The task is to find the share of Si replaced by Pb at which the lattice parameter b of Si3Ge3SnC (Amm2) reaches 8.47 Å, within 0.07 Å. This is answered by calculations with r2SCAN in the unnamed plane-wave code. The settings for which runs can be made are limited to 0, 33.3, 66.7 and 100 %. Values between or beyond these cannot be calculated.

A first run is made at 100 %. It gives 8.62 Å.

The first run, at the extreme setting, gave a value that was too high, which leaves only one direction open. The run at 33.3 % comes next and yields 8.00 Å.

The target lies between the results at 33.3 % and 100 %, so the next run is made at 66.7 %, which lies between them. It gives 8.28 Å.

Since 66.7 % and 100 % are adjacent settings whose results enclose the target of 8.47 Å, and neither lies within the tolerance, no suitable setting exists. The best available is 100 %, giving 8.62 Å. A linear estimate between the two results puts the target at about 85 %.